The aim was to find the biaxial strain in the (001) plane at which the mean nearest-neighbour distance of Mg3Ti2O7 (Cmc2_1) reached 1.927 Å, within 0.001 Å. This was determined by calculations with PBEsol in VASP 6.6.1. Calculations could be carried out only at -1.2, 0, +1.2 and +2.4 %.

At 0 %, the starting point, the result was 1.934 Å. It was known that stretching a crystal usually moves its atoms apart. As the value was too high, -1.2 % was chosen next, and it gave 1.927 Å. With this value inside the tolerance, the search was complete after two runs.